Which of the crystals that contain silicon has the Young's modulus we want

You wanted to know which of the 12 crystals that contain silicon has a Young's modulus of 197 GPa, within 10 GPa. Since the Young's modulus has to be calculated for one candidate at a time, I ran them one after another with PET-OMAD-S in UPET.

The table below lists the volume per atom of each candidate, taken from earlier calculations.

```
candidate      structure  volume per atom (Å³)
HfPt3Si4              Pm                 15.71
LaOs2Si2          I4/mmm                 17.57
Si7Ge5              P3m1                 21.03
SiGeSnN4              Cm                 10.44
Zr2Hf2Si4Se3S       I4mm                 17.44
NbW2Mo2Si10         Fmmm                 13.53
ZrMoSi              Pnma                 16.49
GaMoSi            P3_212                 14.04
Ti2TaNbSi8          Amm2                 14.23
Co2RuSi3          P4/mmm                 11.06
CaCu2SiTe4         I-42m                 28.70
SrLaCu4Si4          Cmmm                 16.64
```

In earlier results for crystals that contain silicon, the ones with a larger volume per atom mostly have a lower Young's modulus, so I picked candidates with that in mind. The first candidate was NbW2Mo2Si10, with a Young's modulus of 366 GPa. Since the result was above the target, I moved to Si7Ge5, with a larger volume per atom of 21.03 Å³, and got 115 GPa. From a straight line through the last two results I estimated a volume per atom of about 18.58 Å³, and LaOs2Si2, at 17.57 Å³, was the closest one still untried. Its result was 194 GPa. This is therefore the crystal the search was meant to find, reached after three runs.